The strain along [100] under uniaxial stress at which RbLiTa2O6 (Pmm2) attains a chosen band gap

The aim here is to find the strain along [100] under uniaxial stress at which RbLiTa2O6 (Pmm2) has a band gap of 2.63 eV to within 0.01 eV. We address this with SCAN in GPAW. We used structures that had previously been relaxed with PBEsol. Runs are available at -1, 0, +1 and +2 % and at no other settings.

The first run, at +1 %, gives 2.55 eV.

Since the result is too low and one run alone does not show the direction, a second run followed at -1 %. It yields 2.64 eV. The result falls within the tolerance, so this setting is the one we keep.